## Finding the biaxial strain in the (0001) plane that gives MgZnSn2O6 (R3) a target mean nearest-neighbour distance

Target: a mean nearest-neighbour distance of 2.076 Å for MgZnSn2O6 (R3), within 0.002 Å. Setting varied: biaxial strain in the (0001) plane. Each run is calculated with PET-OMat-S in UPET. Calculations can be performed at -2, -1, 0, +1 and +2 % only.

The initial run is made at 0 % and gives 2.061 Å. The result is too low, and because stretching a crystal usually moves its atoms apart, the search moves to +2 %. This run gives 2.080 Å. The target lies between the results at 0 % and +2 %, so the next run is at +1 %, between them. It gives 2.070 Å. Between +1 % and +2 % the result passes the target of 2.076 Å, but both values stay outside the tolerance and no further setting is available. The best result is 2.080 Å, at +2 %. A straight line through the two results reaches the target at about +1.6 %.

The table below lists all runs described above, in the order in which they were made.

| strain (%) | mean nearest-neighbour distance (Å) |
|---|---|
| 0 | 2.061 |
| 2 | 2.080 |
| 1 | 2.070 |